**A target band gap among crystals of space group I4/mmm that contain hydrogen**

The task is to find, among 10 crystals of space group I4/mmm that contain hydrogen, a crystal whose band gap is 1.8 eV to within 0.1 eV. I run PBEsol calculations in GPAW for one candidate after another.

The following table lists the volume per atom for every candidate, as known from earlier calculations.

```
candidate,volume per atom (Å³)
Ca3H2I4,37.67
Li2PtH2,9.74
TiH2,6.96
K2Na2HCl3,25.04
ZrH2,8.88
Ag2PdH4,10.12
SnH2,12.05
Cs5KTe2H2,37.42
Rb2PtH4,20.18
Rb3CrH6,16.65
```

Among crystals of space group I4/mmm that contain hydrogen, a larger volume per atom mostly goes with a larger band gap, as earlier results show. This tells me which candidate to try.

For Ca3H2I4, the first crystal I calculate, the result is 2.3 eV. Since the value is too high, I choose a crystal with a smaller volume per atom, namely Cs5KTe2H2 at 37.42 Å³. Its result is 1.9 eV. That matches the target of 1.8 eV, and I stop after two runs.